# A target substitution energy sought within point defects in crystals that contain carbon

This entry records the search for a crystal, among 11 point defects in crystals that contain carbon, with a substitution energy of 3.378 eV, within 0.200 eV. The substitution energy is calculated with PBEsol in Quantum ESPRESSO, one candidate at a time.

The following table lists the change in volume per atom of the candidates, taken from previous calculations.

| candidate | crystal structure | defect | change in volume (%) |
|---|---|---|---|
| Ti3NbC4 | Pmmm | Si-doped, cell of 32 atoms | 3.3 |
| TaC | rock salt | Sc-doped, cell of 54 atoms | 0.2 |
| Ta2C | CdI2 type | P-doped, cell of 27 atoms | 2.6 |
| ZrTiCN | R3m | Se-doped, cell of 28 atoms | 4.9 |
| Hf3TiC4 | Cmmm | Zr-doped, cell of 32 atoms | 1.5 |
| TiMoCN | P3m1 | W-doped, cell of 36 atoms | 0.1 |
| Si3GeC2 | C222_1 | N-doped, cell of 24 atoms | −0.7 |
| TaMoCN | R3m | Ge-doped, cell of 28 atoms | 4.3 |
| Nb4C3 | R-3m | B-doped, cell of 28 atoms | 0.5 |
| Hf5C2N3 | R-3m | S-doped, cell of 30 atoms | 3.0 |
| Hf2TiCN2 | I4mm | W-doped, cell of 30 atoms | 0.2 |

For point defects in crystals that contain carbon, previous results show a tendency for the substitution energy to be higher where the change in volume per atom is larger. This is used to guide the search.

For the first candidate, W-doped TiMoCN, the calculation yields 0.119 eV. With the value too low, Si-doped Ti3NbC4 is chosen next for its larger change in volume per atom of 3.3 %. The calculation returns 3.230 eV. With this result inside the tolerance, the crystal sought has been found after two runs.